We search 16 crystals of space group P312 for an elastic constant C44 of 40.56 GPa, within 3.00 GPa, calculating one candidate at a time with PET-MAD-S 1.6 in UPET 0.3.1. The following table gives each candidate with its volume per atom, taken from earlier calculations.

| candidate | volume per atom (Å³) |
|---|---|
| SrMoGeO6 | 13.3 |
| NaCaLaI6 | 42.1 |
| LiMgAlF6 | 9.7 |
| LiNiIO6 | 10.9 |
| V6CN2 | 10.5 |
| NaCaLaCl6 | 28.8 |
| BaGaCuF6 | 15.9 |
| BaGaAgF6 | 17.0 |
| BaNaGaF6 | 16.1 |
| Al10WMo | 15.1 |
| LiZnAlF6 | 9.9 |
| BaLiGaF6 | 14.5 |
| MoGePbO6 | 13.5 |
| CaTiMoO6 | 12.6 |
| NaCaLaBr6 | 33.7 |
| CdMoSiO6 | 11.2 |

The choice is guided by earlier results for crystals of space group P312, in which a larger volume per atom mostly coincides with a lower elastic constant C44.

A first calculation for NaCaLaI6 gives 11.95 GPa. Being below the target, this calls for a smaller volume per atom. NaCaLaCl6, at 28.8 Å³, gives 17.58 GPa. The result falls short of the target. The next candidate therefore has a smaller volume per atom: BaGaAgF6 (17.0 Å³), which gives 24.89 GPa. Below the target, the search moves to a smaller volume per atom and takes CaTiMoO6 (12.6 Å³). This gives 45.29 GPa. Joining the last two results by a straight line gives about 13.6 Å³ as the volume per atom for the target. MoGePbO6, with 13.5 Å³, is nearest among those left and gives 37.18 GPa. This is too low, so a crystal with a smaller volume per atom is next: SrMoGeO6, with a volume per atom of 13.3 Å³. It gives 39.05 GPa. The crystal matches the target value 40.56 GPa within the tolerance, which ends the search.